# Finding a crystal with a given minimum optical phonon frequency among crystals that contain magnesium

Among 13 crystals that contain magnesium, one with a minimum optical phonon frequency of 29.83 cm⁻¹, within 7.00 cm⁻¹, was to be found. Candidates were calculated one at a time with LDA in the unnamed code. The table below gives the volume per atom for each candidate, as obtained in earlier calculations.

```json
[
  {"candidate": "Mg2C3", "structure": "Pnnm", "volume per atom (Å³)": 12.10},
  {"candidate": "Na2MgZn", "structure": "P6_3/mmc", "volume per atom (Å³)": 23.61},
  {"candidate": "MgZnO2", "structure": "P3m1", "volume per atom (Å³)": 11.38},
  {"candidate": "MgBe2N2", "structure": "P-3m1", "volume per atom (Å³)": 7.33},
  {"candidate": "Mg2HgSeS2", "structure": "Cm", "volume per atom (Å³)": 23.75},
  {"candidate": "Na2MgHg", "structure": "P6_3/mmc", "volume per atom (Å³)": 24.63},
  {"candidate": "MgZnTe2", "structure": "P-4m2", "volume per atom (Å³)": 29.55},
  {"candidate": "MgSiN2", "structure": "R3m", "volume per atom (Å³)": 10.55},
  {"candidate": "Mg3ZnO4", "structure": "Pm-3m", "volume per atom (Å³)": 9.10},
  {"candidate": "Mg6TeSe3S2", "structure": "P3m1", "volume per atom (Å³)": 25.13},
  {"candidate": "Mg4As2Se", "structure": "P4/mmm", "volume per atom (Å³)": 21.88},
  {"candidate": "BaMg2", "structure": "P6_3/mmc", "volume per atom (Å³)": 30.90},
  {"candidate": "Mg3Al4", "structure": "C2/m", "volume per atom (Å³)": 18.10}
]
```

Earlier results for crystals that contain magnesium show that those with a larger volume per atom mostly have a lower minimum optical phonon frequency, and this was used to guide the choice of candidates. First, MgSiN2 was calculated, with a result of 202.45 cm⁻¹. Too high a result was obtained, and the next candidate, Mg6TeSe3S2, was picked for its larger volume per atom of 25.13 Å³. Its result is 27.07 cm⁻¹. The tolerance is met, so this is the crystal that was being looked for.